# Searching crystals that contain indium for a desired transverse speed of sound

We searched 11 crystals that contain indium for a transverse speed of sound of 1.9 km/s (within 0.1 km/s). The transverse speed of sound of each candidate was computed in turn with LDA in CP2K.

For reference, the table below lists the mean nearest-neighbour distance of each candidate, taken from earlier calculations.

<table>
<tr><th>candidate</th><th>structure</th><th>mean nearest-neighbour distance (Å)</th></tr>
<tr><td>ZnInCuSe3</td><td>Cm</td><td>2.4120</td></tr>
<tr><td>GaIn2AsP2</td><td>P3m1</td><td>2.4492</td></tr>
<tr><td>Al2InSb2As</td><td>Cm</td><td>2.5467</td></tr>
<tr><td>Ga3InSb3As</td><td>Cm</td><td>2.5607</td></tr>
<tr><td>AlGaIn2As2P2</td><td>Fmm2</td><td>2.4329</td></tr>
<tr><td>AlIn3Sb3P</td><td>R3m</td><td>2.5685</td></tr>
<tr><td>InTlS2</td><td>P6_3/mmc</td><td>2.7444</td></tr>
<tr><td>Sc2AlInN4</td><td>P2/m</td><td>2.1589</td></tr>
<tr><td>In2SbP</td><td>R-3m</td><td>2.7952</td></tr>
<tr><td>GaIn2As2P</td><td>I-4m2</td><td>2.4955</td></tr>
<tr><td>ScGaIn2O6</td><td>R3</td><td>2.0173</td></tr>
</table>

Earlier results for crystals that contain indium show that those with a larger mean nearest-neighbour distance mostly have a lower transverse speed of sound, and we use this to guide the choice among them.

We begin with ScGaIn2O6, whose transverse speed of sound comes out at 3.4 km/s.

This is too high, so we turn to a crystal with a larger mean nearest-neighbour distance: ZnInCuSe3, whose mean nearest-neighbour distance is 2.4120 Å. It gives 2.1 km/s.

Drawing a straight line through the last two points, we expect the target at a mean nearest-neighbour distance of roughly 2.4727 Å. GaIn2As2P, at 2.4955 Å, is the nearest of those remaining and gives 2.5 km/s.

GaIn2As2P does not follow the rule of thumb: its result lies further from the target, so the mean nearest-neighbour distance is not the whole story. The search continues. To bring the result down, we pick a crystal with a larger mean nearest-neighbour distance, namely AlIn3Sb3P (2.5685 Å), and obtain 2.2 km/s.

Since the value is too high, the next candidate should have a larger mean nearest-neighbour distance. We chose InTlS2, with 2.7444 Å, and found 2.0 km/s.

This meets the target of 1.9 km/s within the tolerance, so the search ends with this crystal.